The question here is which strain along [100] under uniaxial stress brings the mean nearest-neighbour distance of WMo5 (P2/m) to 2.709 Å, within 0.003 Å. We answer it with PET-OMat-S calculations in UPET. The choice is limited to the settings that can actually be calculated, namely -1.5, -1, -0.5 and 0 %.

The search opens at 0 %, with a result of 2.738 Å. Physics gives a clear hint here, since stretching a crystal usually moves its atoms apart. As the value so far is too high, the next step is -1 %, which yields 2.715 Å. The step was in the right direction but too short, so we go on to -1.5 % and get 2.701 Å. The target of 2.709 Å turns out to lie in a gap between two neighbouring settings, -1.5 % and -1 %. Neither result is within the tolerance, so no setting qualifies. The closer one is -1 %, with 2.715 Å, and a straight-line estimate between them places the target at about -1.21 %.

The table below lists every run described above, in the order in which they were made.

| strain (%) | mean nearest-neighbour distance (Å) |
|---|---|
| 0 | 2.738 |
| -1 | 2.715 |
| -1.5 | 2.701 |